## Finding the pressure that gives Nb2SiC (R-3m) a wanted density

The task is to find the pressure at which the density of Nb2SiC (R-3m) reaches 6.778 g/cm³, within 0.020 g/cm³. We answer it with r2SCAN calculations in VASP 6.6.1. Here the available settings are 0, 5, 10 and 15 GPa, and results exist for no others.

A first calculation at 10 GPa yields 6.930 g/cm³.

As the value we have is too high, we use the fact that pressure raises the density to decide where to go next. This points to 5 GPa, for which the calculation gives 6.778 g/cm³.

This is within the tolerance, so the search ends here after two runs.